ZnS (P6_3mc): biaxial strain in the (0001) plane required for a target minimum direct gap

The biaxial strain in the (0001) plane is sought at which ZnS (P6_3mc) has a minimum direct gap of 2.184 eV, within 0.007 eV, using calculations with PBEsol+U in Quantum ESPRESSO 7.5. Before these calculations, the structures were relaxed with PBEsol. No settings other than -0.75, 0, +0.75 and +1.5 % were accessible to the calculations.

A first calculation at 0 % gives 2.320 eV.

This is too high, and a single run does not show which way to go, so a second run is made at +1.5 %. It gives 2.186 eV. This lies within the tolerance, and the search ends after two runs.